I looked for a crystal among 11 crystals of space group I4/mcm whose volume per atom is 29.76 Å³, allowing 0.70 Å³ either way, using vdW-DF-C09 in SIESTA 5.4.2 on one candidate at a time.

The candidates and their mean atomic masses, which are already known:

| candidate | mean atomic mass (u) |
|---|---|
| InTe | 121 |
| CdTiO3 | 42 |
| SrHfO3 | 63 |
| Al2Cu | 39 |
| AlInTe2 | 99 |
| TlSe | 142 |
| TiZnO3 | 32 |
| KFeF3 | 30 |
| KCrF3 | 30 |
| CuAg2 | 93 |
| CaTiO3 | 27 |

The choice is guided by earlier results for crystals of space group I4/mcm, where a higher mean atomic mass has mostly come with a larger volume per atom.

The first candidate is KCrF3, and its volume per atom comes out as 13.85 Å³.

That is too low, so I take a crystal with a higher mean atomic mass: InTe, with 121 u. It gives 31.57 Å³.

The last two results define a straight line that reaches the target at a mean atomic mass of about 112 u. Of the candidates not yet calculated, AlInTe2 (99 u) is closest, and its result is 29.49 Å³.

This crystal meets the target within the tolerance, and I stopped after three runs.